Which of 10 crystals of two elements has a minimum optical phonon frequency of 48.9 cm⁻¹, within 5.0 cm⁻¹? To find out, I calculated the minimum optical phonon frequency of the candidates one at a time with PBEsol in GPAW. For each candidate, the volume per atom has been calculated previously and is given in the following table.

| candidate | volume per atom (Å³) |
|---|---|
| CuAu3 (Cu3Au type) | 15.95 |
| LiC (Immm) | 11.57 |
| Li3Cd (Fm-3m) | 17.83 |
| MoP (I4_1md) | 14.20 |
| TaC (P6_3/mmc) | 12.90 |
| RhBi (NiAs type) | 20.73 |
| Li3Pb (Fm-3m) | 18.24 |
| Cd3Pd2 (P-3m1) | 19.07 |
| Ge5Sn3 (P-43m) | 27.09 |
| PdO (P4_2/mmc) | 12.42 |

Among crystals of two elements, a larger volume per atom has mostly gone together with a lower minimum optical phonon frequency in earlier results, and this guided the search.

Starting with MoP, I obtained a minimum optical phonon frequency of 151.7 cm⁻¹. Since this exceeds the target, I turned to a crystal with a larger volume per atom, namely RhBi (20.73 Å³), and obtained 102.9 cm⁻¹. This value is too high. A larger volume per atom was called for, so I chose Ge5Sn3, at 27.09 Å³, which gave 50.3 cm⁻¹. That result identifies the crystal I was looking for, and no further candidates were examined.